Runs with PBEsol in Quantum ESPRESSO 7.5 determine the pressure at which ZrHfO4 (Cmmm) has a lattice parameter b of 6.7532 Å, within 0.0070 Å. Runs are possible at 0, 4, 8 and 12 GPa only.

The first run, at 0 GPa, gives 6.8487 Å. The current value is too high. It is known that pressure usually shortens the lattice parameters. This points the search to 4 GPa, and the run there gives 6.7985 Å. The last two runs, joined by a straight line, point to about 7.6 GPa. The search takes 8 GPa, the nearest available, and obtains 6.7526 Å. This result is close enough to 6.7532 Å, and the search ends after three runs.